## ZrTiO4 (I4_1md): the pressure required for a given minimum direct gap

What pressure brings the minimum direct gap of ZrTiO4 (I4_1md) to 2.69 eV, within 0.01 eV? This was settled by calculations with revTPSS, using VASP. Runs can only be carried out at the following settings: 0, 3, 6, 9 and 12 GPa.

First, a run at 9 GPa was made, giving 2.65 eV. Too low a value was obtained, and one run does not show which way to go. A second run at 6 GPa gave 2.62 eV.

A straight line through the last two runs reaches the target at about 13.0 GPa. The nearest available setting, 12 GPa, was run next and gave 2.69 eV. This agrees with the target of 2.69 eV within the tolerance. In total, three runs were made.